**Search for a given maximum zone-centre phonon frequency without LO shift among crystals of space group I-42d that contain arsenic**

Among 12 crystals of space group I-42d that contain arsenic, one is sought whose maximum zone-centre phonon frequency without LO shift equals 533.50 cm⁻¹, to within 10.00 cm⁻¹. Candidates are calculated one after another with PET-OMAD-S, using UPET 0.3.1.

Earlier calculations provide the bulk modulus of each candidate, as listed in the following table.

```
candidate,bulk modulus (GPa)
MgSiAs2,59.78
MgGeAs2,54.96
Al2AsP,75.84
In2BiAs,41.57
In2AsP,59.41
BSi2As,105.96
ZnSnAs2,58.17
ZnSiAs2,71.16
GaAlAs2,65.29
CdGeAs2,58.67
MgSnAs2,48.84
Ga2AsP,70.99
```

The choice of candidates rests on earlier findings for crystals of space group I-42d that contain arsenic, according to which their bulk moduli and maximum zone-centre phonon frequencies without LO shift mostly increase together.

1. The search begins with ZnSnAs2, for which the calculation gives 240.07 cm⁻¹.
2. The value lies below the target. The next candidate is therefore Al2AsP, with a higher bulk modulus of 75.84 GPa, and its calculation yields 419.40 cm⁻¹.
3. Since the value falls short of the target, the search turns to a crystal with a higher bulk modulus, namely BSi2As (105.96 GPa). The result is 753.89 cm⁻¹.

Taken together with the guiding rule, the results place the bulk modulus of the desired crystal between 75.84 GPa and 105.96 GPa, in keeping with the target of 533.50 cm⁻¹. No candidate yet to be examined has a bulk modulus in this range, and the search therefore concluded without a result. Of the crystals computed, Al2AsP came closest, with 419.40 cm⁻¹.